We search for the biaxial strain in the (001) plane that brings the maximum atomic spin moment of Co2NiSn2S2 (C2/m) to 0.59 μB ± 0.01 μB, using PBE in CP2K. Runs are restricted to -2.25, -1.5, -0.75 and 0 %, with no intermediate settings possible.

The first run, at 0 %, gives 0.73 μB. Too high a value from the first run, made at the outermost setting, leaves one side to search. Running -1.5 % next yields 0.66 μB.

The last step did not go far enough. Continuing in the same direction to -2.25 % yields 0.59 μB. This is within the tolerance, so the search ends after three runs.